**Finding the biaxial strain in the (0001) plane that gives GeBi2Sb2Te7 (P3m1) a wanted density**

The question here is which biaxial strain in the (0001) plane gives GeBi2Sb2Te7 (P3m1) a density of 6.936 g/cm³, within 0.008 g/cm³. We calculate the density with rev-vdW-DF2, using VASP 6.6.1. The calculations are possible at -2.4, -1.6, -0.8 and 0 % and at no other setting.

We start at -2.4 % and obtain 7.088 g/cm³. The current value is too high, and stretching a crystal usually lowers its density. The next setting is therefore -0.8 %. It returns 6.984 g/cm³. A linear estimate from the last two points puts the target at about -0.06 %. The closest setting available is 0 %, and it yields 6.935 g/cm³. Since the value is within the tolerance, the search ends.